### Fermi velocity among crystals of the CdI2 type

Among 14 crystals of the CdI2 type, the one sought has a Fermi velocity of 2.13 ×10⁵ m/s, allowing 0.20 ×10⁵ m/s. Its Fermi velocity is obtained candidate by candidate with LDA in GPAW 26.7.0. All structures were first relaxed with PBEsol. For every candidate the mean atomic mass is already available:

```
candidate  mean atomic mass (u)
CaSi2                     32.08
MnFe2                     55.54
MnCo2                     57.60
PdTe2                    120.54
Co2Pt                    104.32
V2C                       37.96
Co2Ru                     72.98
Ni2Pd                     74.60
Co2Ni                     58.85
Co2Pd                     74.76
Co2Cu                     60.47
NiTe2                    104.63
Ta2C                     124.64
Fe2Ni                     56.79
```

The choice is guided by earlier results for crystals of the CdI2 type: those with a higher mean atomic mass mostly have a higher Fermi velocity.

Starting with Co2Ru gives 3.28 ×10⁵ m/s. With the result too high, MnFe2 is chosen for its lower mean atomic mass of 55.54 u. It returns 2.94 ×10⁵ m/s. Since the result exceeds the target, V2C follows, its mean atomic mass being lower at 37.96 u. The result is 2.18 ×10⁵ m/s. The search ends here, since this crystal meets the target of 2.13 ×10⁵ m/s.